**Choosing the biaxial strain in its plane that gives In2TeSe (single layer) a target mean nearest-neighbour distance**

We search for the biaxial strain in its plane that gives In2TeSe (single layer) a mean nearest-neighbour distance of 2.7674 Å within 0.0010 Å. The mean nearest-neighbour distance is calculated with r2SCAN+SOC in the unnamed code. Only the settings 0, +0.75, +1.5 and +2.25 % are available for calculation.

The search starts at +1.5 %, which gives 2.7611 Å. The search has so far given a value that is too low. We used the fact that stretching a crystal usually moves its atoms apart to choose the next setting. That setting is +2.25 %. The result is 2.7677 Å. This is within the tolerance. The search is complete.